### Tuning the shortest interatomic distance of Li2S (antifluorite) by shear strain ε_xy

The question is which shear strain ε_xy brings the shortest interatomic distance of Li2S (antifluorite) to 2.437 Å, within 0.001 Å. Each run uses PBEsol in the unnamed code. The search is limited to runs at 0, +0.29, +0.57, +0.86, +1.14, +1.43, +1.71 and +2 %.

Run one: 0 %, with 2.449 Å. The first run used the extreme setting and gave a value that is too high, so only settings on one side remain. The next is +0.57 %, which gives 2.441 Å. A straight line through the last two runs reaches the target at about +0.85 %. The nearest available setting, +0.86 %, gives 2.438 Å. That is close enough to 2.437 Å, within tolerance, so no further run is made.

Table of runs, in order of execution:

| strain (%) | shortest distance (Å) |
|---|---|
| 0 | 2.449 |
| 0.57 | 2.441 |
| 0.86 | 2.438 |